# Setting the mean nearest-neighbour distance of Sn (diamond) by varying the share of Sn replaced by Si

At which share of Sn replaced by Si does the mean nearest-neighbour distance of Sn (diamond) reach 2.3651 Å, within 0.0200 Å? Runs with PBEsol in VASP answer this. The available settings are 0, 12.5, 62.5, 75 and 100 %. No other setting can be run.

The search begins at 0 %, with a result of 2.8312 Å. The opening run, at the extreme setting, gave a value above the target. That leaves settings on a single side, and 12.5 % came next, with a result of 2.7103 Å. The last two runs, joined by a straight line, point to about 48 %. At 62.5 %, the nearest available setting, the result is 2.4681 Å. Drawing a straight line through the last two results puts the target near 84 %. The run at 75 %, the nearest setting, gives 2.4326 Å. A linear estimate puts the target at roughly 99 %, so the next run is at 100 %, the closest setting. It gives 2.3537 Å. That result is within the tolerance, and the search stops after five runs.

Taken together, the runs form the sequence shown in the table below, from first to last.

```
share replaced (%)  mean nearest-neighbour distance (Å)
0                                                2.8312
12.5                                             2.7103
62.5                                             2.4681
75                                               2.4326
100                                              2.3537
```